Of 13 crystals of four elements, the aim was to identify one with a formation energy of -0.59 eV/atom, to within 0.09 eV/atom. The formation energy was obtained with PBE in CP2K, candidate by candidate.

Before the search, the mean nearest-neighbour distance of every candidate was available from earlier work, and these values were tabulated as follows.

```
candidate           mean nearest-neighbour distance (Å)
TiPt3Si3Ge (Pm)                                  2.4664
Zn2GePbO6 (R3)                                   1.9909
ScGaCu2O4 (P-3m1)                                1.9181
AlBiTeO2 (I4mm)                                  2.2779
K2NbBiO6 (Fm-3m)                                 2.2012
LiTlSnAs2 (P-4m2)                                2.8176
Al3Ga3Sb2As4 (Cm)                                2.5220
Zn4TeSeS2 (P3m1)                                 2.4187
Zr2NbSnO8 (P-4m2)                                2.0636
Ba2SnPbO6 (P4/mmm)                               2.3046
TiTa4Al18W (Cmmm)                                2.7034
BaTi2PbO6 (Amm2)                                 2.0309
SrTaNb2O6 (Amm2)                                 2.0652
```

Among crystals of four elements, earlier results had shown that a larger mean nearest-neighbour distance was mostly accompanied by a higher formation energy. I used this to choose the next candidate.

The search began with AlBiTeO2, which gave -1.29 eV/atom. To bring the value up, the search moved to a larger mean nearest-neighbour distance: Al3Ga3Sb2As4, with 2.5220 Å, gave -0.33 eV/atom. From the last two results, a straight line suggested a mean nearest-neighbour distance of about 2.4559 Å. Among those left, TiPt3Si3Ge was nearest at 2.4664 Å, and its result was -0.54 eV/atom. This was the crystal that had been sought, and the search ended there.